**Finding the share of Cd replaced by Zn that gives Cd2TeSe (P3m1) a chosen lattice parameter c**

This section searches for the share of Cd replaced by Zn that gives Cd2TeSe (P3m1) a lattice parameter c of 7.12 Å, within 0.02 Å, using PET-MAD-S 1.6 in UPET. The workflow can run calculations only at 0, 33.3, 50, 83.3 and 100 %.

We start at 0 % and obtain 7.36 Å.
The first run used the setting at one end of the available range, and its result was too high. That leaves only the settings on one side, so the workflow moves on to 33.3 %, which gives 7.17 Å.
Still short of the target after a step in the right direction, we go on to 83.3 %. The result is 6.92 Å.
A straight line through the last two runs reaches the target at about 43 %. The nearest setting available is 50 %, which gives 7.11 Å.
The result is within the tolerance, which ends the search.

The runs from this workflow are gathered in the table below, in the order of execution.

| share replaced (%) | c (Å) |
|---|---|
| 0 | 7.36 |
| 33.3 | 7.17 |
| 83.3 | 6.92 |
| 50 | 7.11 |